## Search among crystals of space group P6_3/mmc for a wanted density

Here the question is which of 13 crystals of space group P6_3/mmc reaches a density of 4.2 g/cm³ within 0.3 g/cm³, answered by calculating one candidate at a time with LDA in GPAW. Below, the candidates are listed together with their mean atomic mass, which is known beforehand.

| candidate | mean atomic mass (u) |
|---|---|
| BaAuP | 121.76 |
| GaTe | 98.66 |
| Al | 26.98 |
| Li3Sb | 35.65 |
| YTaN2 | 74.47 |
| SiC | 20.05 |
| ReC2 | 70.08 |
| TiS2 | 37.33 |
| KNbS2 | 49.03 |
| NbSe2 | 83.62 |
| GeC | 42.32 |
| Ag | 107.87 |
| SnC | 65.36 |

The choice of candidates was guided by earlier results for crystals of space group P6_3/mmc, in which those with a higher mean atomic mass mostly show a higher density.

The first candidate is Al, with a calculated density of 2.8 g/cm³. Below target. Next is TiS2, chosen for its higher mean atomic mass (37.33 u), with the result 3.5 g/cm³. A linear estimate from the last two results places the target near a mean atomic mass of 47.68 u, so KNbS2, at 49.03 u the closest among those left, is calculated next. It yields 4.3 g/cm³. This matches 4.2 g/cm³ within the tolerance, and the search ends with this crystal.